Progress on finding the biaxial strain in the (0001) plane that gives ZnSnO3 (R-3) the wanted density

For ZnSnO3 (R-3) we set out to find the biaxial strain in the (0001) plane at which its density reaches 6.31 g/cm³, within 0.01 g/cm³, by calculation with PBE in CP2K. Only the settings 0, +0.5, +1 and +1.5 % were available for runs, and no values between them have been computed.

The first run, at 0 %, gave 6.39 g/cm³. Since stretching a crystal usually lowers its density, and the value found so far was too high, the search shifted to +1 %, where the result was 6.31 g/cm³. This brought the search to an end after two runs: the setting +1 % gives 6.31 g/cm³, as close to 6.31 g/cm³ as required.